### Lattice parameter c of Ta2O5 (Cmmm) as a function of pressure

The pressure required for Ta2O5 (Cmmm) to have a lattice parameter c of 3.852 Å, within a tolerance of 0.001 Å, is found through a series of PBEsol calculations in VASP 6.6.1. Calculations are available only at the settings 0, 1.5, 3, 4.5 and 6 GPa.

The search begins at 4.5 GPa, where the result is 3.845 Å. It is known that pressure usually shortens the lattice parameters. As the result so far is too low, the search moves to 1.5 GPa, where the value is 3.859 Å. A straight line through the last two runs reaches the target at about 3.0 GPa. The nearest available setting is 3 GPa, which gives 3.852 Å. With the result inside the tolerance, the search is complete after three runs.